We ask at which pressure the band gap of ScAlGaInAs4 (Pm) reaches 0.81 eV within 0.01 eV, and answer this with AM05 calculations in SIESTA 5.4.2. A relaxation with r2SCAN provides the crystal structures used here. We compute this quantity only at 0, 0.5, 1 and 2 GPa.

The first run, at 0.5 GPa, gives 0.73 eV. This is too low, and a single run does not show which way to go, so we add a second run at 1 GPa, which gives 0.76 eV. A straight line through the last two runs reaches the target at about 1.83 GPa. The nearest available setting, 2 GPa, gives 0.81 eV. This run satisfies the tolerance and completes the search.